Which pressure brings the electron mean free path at 300 K of LaTe (rock salt) to 6.3 nm? We accept results within 0.1 nm. Each run is done with the unnamed code at the PBEsol level. Only the settings 0, 1.5, 3 and 4.5 GPa are available for runs.

Starting point: 0 GPa. This gives 6.0 nm. Run one sat at the edge of the available settings. The value it gave was too low. So the search can only move one way from here. Next up is 1.5 GPa, which gives 6.4 nm. This matches 6.3 nm within the tolerance. No further runs are needed. If exactly 6.3 nm is needed, interpolation points to about 1.12 GPa.